The biaxial strain in the (001) plane at which YSc4N5 (Immm) has a mean nearest-neighbour distance of 2.2292 Å (tolerance 0.0020 Å) is determined from a series of PBEsol calculations with VASP. Calculations are available only at -1.6, -0.8, 0, +0.8 and +1.6 %.

Starting at 0 %, the value obtained is 2.2384 Å.

The result is too high. The next setting, −0.8 %, was taken on the side indicated by the fact that stretching a crystal usually moves its atoms apart. It gave 2.2300 Å.

This is within the tolerance of the target, and the search ends.